We want the biaxial strain in the (11-20) plane at which ZnS (wurtzite) has a density of 4.207 g/cm³, to within 0.007 g/cm³. To find it we run PET-OMat-S+D3(BJ) in UPET at several settings. Runs are possible only at -3, -2, -1 and 0 %.

A first calculation at 0 % yields 4.153 g/cm³. The value so far is too low. Since stretching a crystal usually lowers its density, the next setting to try is -1 %, which gives 4.202 g/cm³. This is close enough. The answer is -1 %, with 4.202 g/cm³.